We want to find the share of Al replaced by Sc at which LaYAl2O6 (I-42m) has a density of 5.87 g/cm³, give or take 0.03 g/cm³. The runs use PBEsol in VASP 6.6.1. The choice is limited to 0, 25, 50, 75 and 100 %. Runs at other settings are not possible.

The search begins at 100 %, with a result of 5.47 g/cm³.
Because the first run already sat at the end of the range and came out too low, every remaining setting lies on one side of it. We therefore continued with 75 % and obtained 5.60 g/cm³.
Following a straight line through the last two runs leads to roughly 23 %. The closest available setting, 25 %, yields 5.87 g/cm³.
The run at 25 %, with 5.87 g/cm³, is within tolerance, so 25 % is the answer. In total we needed three runs.